Calculations with r2SCAN in VASP 6.6.1 were used to find the share of Mg replaced by Cd that brings the band gap of MgSe (zinc blende) to 2.04 eV within 0.10 eV. Calculations are available only at 0, 25, 50, 75 and 100 %.

Starting at 100 %, the calculation gives 1.02 eV. An end setting was used first and its value is too low. Only one side is left to search, and 50 % comes next, with 2.04 eV. The result agrees with the target of 2.04 eV within the tolerance, so no further runs were made.